**A target surface energy among films with (0001) faces that contain oxygen**

The task is to find, among 14 films with (0001) faces that contain oxygen, one whose surface energy is 2.796 J/m², within 0.080 J/m². Candidates are calculated one after another with rigid-ion Morse in LAMMPS.

The table below lists the mean nearest-neighbour distance for each candidate, taken from earlier calculations.

| candidate | crystal structure | film | mean nearest-neighbour distance (Å) |
|---|---|---|---|
| Al2O3(0001) | R-3c | 4.3 Å | 1.691 |
| MgGeO3(0001) | R-3 | 13.9 Å | 1.881 |
| MgSnO3(0001) | R-3 | 18.8 Å | 2.012 |
| Sc2O3(0001) | R-3c | 4.8 Å | 1.988 |
| Li2MnO2(0001) | P-3m1 | 15.7 Å | 2.033 |
| TiNiO3(0001) | R-3 | 9.2 Å | 1.845 |
| MgSiO3(0001) | R-3 | 13.7 Å | 1.778 |
| ZnSnO3(0001) | R-3 | 14.0 Å | 1.997 |
| SiO2(0001) | P3_221 | 9.2 Å | 1.546 |
| Gd2O3(0001) | R-3c | 10.1 Å | 2.205 |
| MgO(0001) | P6_3/mmc | 12.7 Å | 2.025 |
| Ti3Zn2O8(0001) | R-3m | 4.7 Å | 1.951 |
| TiCoO3(0001) | R-3 | 14.0 Å | 1.931 |
| MgTiO3(0001) | R-3 | 13.9 Å | 1.931 |

The choice is guided by earlier results for films with (0001) faces that contain oxygen, where a larger mean nearest-neighbour distance mostly went along with a lower surface energy.

We start with Li2MnO2(0001). Its surface energy comes out as 0.692 J/m². That's too low, so next is a crystal with a smaller mean nearest-neighbour distance: Al2O3(0001), at 1.691 Å. It gives 2.807 J/m². That matches the target within the tolerance. This crystal is the one we were looking for.